Among 10 point defects in crystals that contain copper, I searched for the one whose substitution energy is 0.422 eV, with a tolerance of 0.080 eV. I calculated the substitution energy for each candidate in turn using PBEsol in VASP. For each candidate, the distance to the site's neighbours is known from earlier calculations, as shown in the following table.

```
candidate	crystal structure	defect	mean distance to neighbours (Å)
La3CuGeSe7	P6_3	P-doped, cell of 24 atoms	2.2264
Al2NiCu	P2/m	Si-doped, cell of 32 atoms	2.5880
BaCu2AsP	I4mm	Sn-doped, cell of 25 atoms	2.6140
CuAsS	Pnma	Ge-doped, cell of 24 atoms	2.4140
Sr2CuAsO6	Fm-3m	In-doped, cell of 40 atoms	2.0624
Ba2CuClO2	R-3m	Cd-doped, cell of 24 atoms	2.1208
GaCuS2	R-3m	Ge-doped, cell of 28 atoms	2.5390
AlCoCu	half-Heusler	Cd-doped, cell of 24 atoms	2.4516
Cu	fcc	Ag-doped, cell of 27 atoms	2.5787
NiCu2	fluorite	Mn-doped, cell of 24 atoms	2.4169
```

Since earlier results for point defects in crystals that contain copper show that a larger distance to the site's neighbours mostly means a lower substitution energy, I used the distance to the site's neighbours to decide where to look next.

The search started with In-doped Sr2CuAsO6, whose substitution energy turned out to be 2.268 eV. To bring the result down, I went to Ge-doped GaCuS2, which has a larger distance to the site's neighbours (2.5390 Å). Its result was 0.416 eV. That meets the target of 0.422 eV within the tolerance, so this is the crystal I wanted, found after two runs.